The aim here is to find, among 11 crystals of space group P4/nmm that contain oxygen, one with a volume per atom of 17.6 Å³ to within 0.2 Å³. Each candidate gets its own rev-vdW-DF2 calculation in Quantum ESPRESSO, one after the other.

Each candidate's mean atomic mass is known in advance, and the list is below.

\begin{tabular}{lr}
\hline
candidate & mean atomic mass (u) \\
\hline
GePbO2 & 77.96 \\
ZnSn2O3 & 58.47 \\
MgPbO2 & 65.88 \\
BiBrO & 101.63 \\
CdPbO2 & 87.90 \\
SnO & 67.35 \\
NiO & 37.35 \\
ZnPb2O3 & 87.96 \\
CdSnO2 & 65.78 \\
GeO & 44.31 \\
MgGeO2 & 32.23 \\
\hline
\end{tabular}

Among crystals of space group P4/nmm that contain oxygen, a higher mean atomic mass has mostly gone with a larger volume per atom in earlier results, so that is our guide here.

The first candidate is ZnSn2O3, and it gives 17.2 Å³. That is too low, so we moved to a crystal with a higher mean atomic mass: CdSnO2, at 65.78 u. It gives 16.2 Å³. The rule of thumb did not hold for CdSnO2, whose result is further from the target. Other factors besides the mean atomic mass play a part, so we keep going. Since we fell short, the next candidate is GePbO2, whose mean atomic mass is higher at 77.96 u. It comes out at 17.6 Å³. That matches the target of 17.6 Å³, so this crystal is our answer and the search is done.